At which thickness of a film with (10-10) faces does the minimum direct gap of CdSe (wurtzite) reach 1.4 eV, within 0.1 eV? Calculations with rSCAN in VASP answer this. These calculations use structures that had already been relaxed with PBEsol. Only the settings 3.7, 7.5, 11.2 and 14.9 Å are available for the runs, so the answer has to be one of these.

At 11.2 Å, the first calculation gives 1.6 eV. The value is above the target. With only one run, the direction is not yet known, so we try 7.5 Å as well and obtain 1.7 eV.

The direction was wrong, so we go to the other side and run at 14.9 Å. The result is 1.4 eV. The search is therefore complete after three runs, with the result within the tolerance.